Sought is the pressure that brings the lattice parameter b of Al2O3 (C2/m) to 2.9193 Å, to within 0.0020 Å, as calculated with PBEsol in GPAW. The setting must be one of 0, 2.5, 5, 7.5 and 10 GPa, as no other runs are possible.

Run one is made at 7.5 GPa and gives 2.8982 Å.

Next step: 2.5 GPa, chosen because the value is too low and pressure usually shortens the lattice parameters. This run gives 2.9189 Å.

Here the result meets the target of 2.9193 Å within the tolerance, and the search is finished.